**In search of the right biaxial strain in its plane: the minimum direct gap of GaSe (single layer)**

At which biaxial strain in its plane does the minimum direct gap of GaSe (single layer) reach 2.42 eV, within 0.03 eV? Calculations with PBEsol in VASP are used to answer this question. Calculations are available only at the following settings: -0.8, 0, +0.8 and +1.6 %.

The first run, at 0 %, gives 2.22 eV. This is too low, and a single run does not show which way to go, so a second run is made at +1.6 %. It gives 1.85 eV. Drawing a straight line through the last two points places the target near -0.86 %. The run is made at -0.8 %, the nearest possible setting, and returns 2.41 eV. That is close enough to the target of 2.42 eV, so the search stops after three runs.